### Locating the biaxial strain in the (001) plane at which SrCaTiMnO6 (Pmmm) reaches a target density

For SrCaTiMnO6 (Pmmm), we vary the biaxial strain in the (001) plane until the density matches 4.724 g/cm³ within 0.010 g/cm³. All runs use PET-OMat-S in UPET. The available settings are limited to -1.5, -0.75, 0, +0.75 and +1.5 %.

At 0 %, the first calculation yields 4.679 g/cm³. We know that stretching a crystal usually lowers its density. As the present value is too low, the search continues with −1.5 % and obtains 4.780 g/cm³. The last two runs define a straight line that meets the target at about −0.67 %. We therefore calculate at −0.75 %, the nearest option, which gives 4.729 g/cm³. This value is within the tolerance, which ends the search.